The aim here is to find the biaxial strain in the (0001) plane at which the volume per atom of NiCu3Pt (R3m) reaches 12.74 Å³, to within 0.02 Å³. This was done with calculations using PET-OMat-S in UPET. Because the available runs cover just 0, +1, +2 and +3 %, the question can only be answered to the resolution of these settings.

The search began with a run at 0 %, giving 12.60 Å³. It is known that stretching a crystal usually gives it more volume. As the result up to this point was too low, this pointed towards +1 %, which gave 12.75 Å³. This is within the tolerance, so the search ended here.